## Which of the crystals that contain cadmium has the effective electron mass we want

Out of 12 crystals that contain cadmium, we want the one with an effective electron mass of 0.092 mₑ, give or take 0.010 mₑ. Each candidate gets its own GLLB-SC run in GPAW. Before these runs, the structures had already been relaxed, using HSE06. The table below shows the minimum direct gap for each candidate. We have these from earlier calculations.

| candidate | structure | minimum direct gap (eV) |
|---|---|---|
| Cd4SiGeO8 | P2/m | 2.4 |
| CdP2 | Pna2_1 | 2.7 |
| GaCd2CuS4 | I-42m | 2.0 |
| MgCd2HgSe4 | I-42m | 1.6 |
| CdSe | zinc blende | 1.4 |
| Mg2ZnCdTe4 | Cm | 2.5 |
| CdSiP2 | I-42d | 2.4 |
| CdTe | wurtzite | 1.4 |
| CdPb2SeS2 | P-3m1 | 1.5 |
| MgCdS2 | P3m1 | 3.6 |
| Cd2SiSnP4 | I-4 | 2.2 |
| CdTiO3 | I4/mcm | 3.6 |

Here is a useful trend. Among crystals that contain cadmium, when the minimum direct gap is larger, the effective electron mass is mostly larger too. Earlier results show this. We follow it. Let's begin with MgCd2HgSe4. We get 0.123 mₑ. That's above the target. We go for a smaller minimum direct gap: CdSe, with 1.4 eV. Result: 0.093 mₑ. This crystal fits. The search ends here.